This search looked for the biaxial strain in its plane that gave NbSO (single layer) a film height of 2.79 Å, within 0.01 Å. The film height was calculated with PET-OMat-S, using UPET. For this question, the available settings were -2.4, -1.2, 0, +1.2 and +2.4 %, and each run used one of these values.

I started at 0 %, which gave 2.73 Å. The value was below the target. Since one run could not show the direction, a second run was made at -1.2 %, which gave 2.75 Å. The last two runs, joined by a straight line, pointed to about -3.6 %. Since the nearest available setting was -2.4 %, the run was made there. It gave 2.78 Å. The result was within the tolerance, and the search ended here after three runs.